Calculations with PBEsol in CP2K are used to find the biaxial strain in the (001) plane at which the band gap of CdGeP2 (I-42d) comes to 0.664 eV, within 0.008 eV. The available runs cover -1, -0.5, 0, +0.5 and +1 % and nothing in between.

A first run at +1 % returns 0.580 eV.
With the first run at an extreme setting already falling short, the search can move in one direction only. It continues with +0.5 % and obtains 0.619 eV.
Treating the change between the last two runs as linear, we expect the target near -0.08 %. The run at 0 %, the nearest available, gives 0.660 eV.
With the target reached within the tolerance, no further runs are needed. In total the search took three runs.